### Adjustment of the strain along [100] under uniaxial stress to reach a chosen band gap for SnSiO4 (Cmmm)

At what strain along [100] under uniaxial stress does the band gap of SnSiO4 (Cmmm) reach 3.62 eV, to within 0.01 eV? This is answered with a series of HSE06@PBE calculations in GPAW. The geometries used here were obtained from an earlier relaxation with PBE. Runs are possible at -1, -0.5, 0, +0.5 and +1 % and at no other setting.

A first calculation at 0 % returns 3.66 eV.

The value is above the target. With only one point, the direction is not yet known, so the next run is at −0.5 %, giving 3.71 eV.

A linear estimate from the last two results puts the target at roughly +0.40 %, so the next run is at +0.5 %. It gives 3.62 eV.

The result is close enough to 3.62 eV, and the search stops here after three runs.